# Search among crystals of space group P4/mmm that contain fluorine for a target lattice parameter a

Which of 12 crystals of space group P4/mmm that contain fluorine has a lattice parameter a of 4.66 Å, within 0.04 Å, is determined with rev-vdW-DF2 in VASP 6.6.1, the lattice parameter a being calculated for one candidate at a time. Values of the mean atomic mass are known for all candidates and are summarised below.

```
candidate   mean atomic mass (u)
ZnSiF6                        26
MnSiF6                        25
K2CdI2F2                      69
Rb2CdCl2F2                    56
NiSiF6                        25
Li2MgZnF6                     22
K2CdCl2F2                     43
MgSiF6                        21
CdSiF6                        32
K2CdBr2F2                     55
Na2CdCl2F2                    38
Cs2CdCl2F2                    70
```

For crystals of space group P4/mmm that contain fluorine, a higher mean atomic mass has mostly been found together with a larger lattice parameter a. The next candidate is chosen on this basis. A lattice parameter a of 4.01 Å is obtained for the first candidate, CdSiF6. Too low a value is obtained, so the search moves to a higher mean atomic mass. For Rb2CdCl2F2, with 56 u, the result is 4.59 Å. This is too low, so a crystal with a higher mean atomic mass is taken next: K2CdI2F2, with 69 u. It gives 4.68 Å. This crystal matches the target of 4.66 Å, and the search is stopped.